For Ta2As3P (Cm), which thickness of a film with (010) faces brings the mean nearest-neighbour distance to 2.522 Å, give or take 0.002 Å? We find out by running PBEsol in the unnamed code. Calculations can be done at 5, 6.7, 8.3 and 10 Å and at no other settings.

The first run, at 6.7 Å, gives 2.504 Å. That is too low, and one run cannot tell us which way to go, so we try 10 Å next. It gives 2.525 Å. The target now lies between the results at 6.7 Å and 10 Å, so we try 8.3 Å, which lies in between. It gives 2.521 Å. That is within the tolerance, so the search ends here after three runs.